A crystal with a specified elastic constant C33 from among crystals that contain cadmium

We sought which of 9 crystals that contain cadmium has an elastic constant C33 of 145.29 GPa, within 4.00 GPa, calculating the elastic constant C33 one candidate at a time with MACE-MPA-0 in MACE 0.3.16.

The following table collects the mean nearest-neighbour distances of the candidates, which are known from earlier calculations.

| candidate | structure | mean nearest-neighbour distance (Å) |
|---|---|---|
| ZnCd5Se4S2 | R3 | 2.544 |
| BeCd3Se2S2 | P3m1 | 2.454 |
| CdSnP2 | R3m | 2.525 |
| MgCd3O4 | P3m1 | 2.134 |
| CdFe4P4S | I4/mmm | 2.216 |
| MgCd3S4 | P3m1 | 2.533 |
| Mn2CdSnO6 | R3 | 2.014 |
| ZnCdSe2 | I-42d | 2.546 |
| MgCd3Se4 | P3m1 | 2.659 |

In earlier results for crystals that contain cadmium, crystals with a larger mean nearest-neighbour distance mostly had a lower elastic constant C33, which guides the selection here.

Calculated first, ZnCd5Se4S2 has an elastic constant C33 of 80.64 GPa. With the result below the target, we turned to MgCd3O4, whose mean nearest-neighbour distance of 2.134 Å is smaller, and found 147.07 GPa. As this value agrees with 145.29 GPa within the tolerance, this is the crystal sought, and the search ends here.